Here is the search for a volume per atom of 16.45 Å³, within 0.30 Å³, among 15 crystals of four elements. Each candidate was calculated in turn with PBE+U in VASP. For guidance I had the mean atomic mass of all candidates already, as in this table.

```
candidate   structure  mean atomic mass (u)
MnGaBO4          Ccc2                 28.50
Gd3Pd7BC     P6_3/mmc                103.29
Na2MnCr2O7    P-42_1m                 26.41
Cs2MnSe2O6       R-3m                 52.24
EuTl3Sb2As   P6_3/mmc                154.79
CsGaNiF6         Imma                 41.70
Na2CoSi2O6       Fdd2                 23.37
TiV2Ag6F18         P1                 42.18
KNbMn3O9       Pmn2_1                 31.49
Cr2Ga2GeO8       C2/m                 34.16
MgCrAg2F7        Imma                 38.64
KNa2Fe2F7      I4/mmm                 27.48
K2CdFeF6       P4/mmm                 36.04
DyV3B4O12         R32                 27.53
Sr2HfMnO6       Fm-3m                 50.47
```

To choose, I relied on what earlier results show for crystals of four elements: where the mean atomic mass is higher, the volume per atom is mostly larger too.

Starting with Cr2Ga2GeO8, I got a volume per atom of 11.69 Å³. Since the result was too low, I moved to a crystal with a higher mean atomic mass, Cs2MnSe2O6 (52.24 u), and got 19.04 Å³. A straight line through the last two results puts the target at a mean atomic mass of about 45.87 u. Of the candidates left, TiV2Ag6F18 comes nearest (42.18 u), and it gave 16.42 Å³. Since this is within the tolerance, this crystal is the answer, found after three runs.